# Finding the isotropic strain that gives ScAl3 (Cu3Au type) a chosen energy above the undeformed crystal

For ScAl3 (Cu3Au type), the question is at which isotropic strain the energy above the undeformed crystal reaches 5.9 meV/atom, within 2.0 meV/atom. Calculations with PBEsol in the unnamed code answer it one run at a time. Only the following settings can be computed: +0.6, +1.2, +1.8, +2.4 and +3 %.

Starting at +0.6 %, the calculation returns 1.5 meV/atom. With the current result too low, physics offers a clear hint: the energy rises as the crystal is deformed further. Following that hint, the search moves to +1.2 %, which gives 6.0 meV/atom. The value now falls within the accepted range around the target, so the search is complete after two runs.